This search looks for the pressure that gives W4MoC5 (Cm) a volume per atom of 10.170 Å³, within 0.030 Å³. All runs use PET-MAD-S 1.6 in UPET. Only a fixed set of settings is available for runs, namely 0, 5, 10 and 20 GPa.

Starting at 0 GPa, we get 10.509 Å³.

Given that pressure lowers the volume per atom, and with the last value too high, the search moves on to 5 GPa. That run gives 10.343 Å³.

Drawing a straight line through the last two results puts the target near 10.2 GPa. We run the closest setting, 10 GPa, and get 10.183 Å³.

That lands within the tolerance, so we are done after three runs.